A hunt through crystals of space group P-42m for a target bulk modulus

We are looking for a crystal with a bulk modulus of 221 GPa, within 9 GPa, among 10 crystals of space group P-42m. The bulk modulus of each candidate is calculated with PBE in the unnamed code, one by one.

The table below collects the mean nearest-neighbour distance of each candidate, taken from earlier calculations.

| candidate | mean nearest-neighbour distance (Å) |
|---|---|
| Si14GePb | 2.397 |
| Sc2HgS4 | 2.478 |
| In2HgS4 | 2.520 |
| Li6WGeS8 | 2.314 |
| Ga2HgS4 | 2.360 |
| Li6WSiS8 | 2.279 |
| Y2ScAlN4 | 2.069 |
| NaCuAg2I4 | 2.760 |
| Zn2CdSb2P4 | 2.603 |
| GeSnC14 | 1.684 |

Earlier results for crystals of space group P-42m offer a useful guide: those with a larger mean nearest-neighbour distance mostly have a lower bulk modulus. We start with Ga2HgS4, which comes out at 43 GPa. That falls short of the target, which points to a smaller mean nearest-neighbour distance. The choice is GeSnC14, with a mean nearest-neighbour distance of 1.684 Å, and it comes out at 291 GPa. The value lies above the target. A crystal with a larger mean nearest-neighbour distance should help, so Y2ScAlN4 (2.069 Å) is next, giving 130 GPa. After three runs, the search comes up empty. Going by the results so far and the rule that guided the search, the crystal we want should have a mean nearest-neighbour distance between 1.684 Å and 2.069 Å, yet none of the remaining candidates falls in that window. The closest result was that of GeSnC14, at 291 GPa.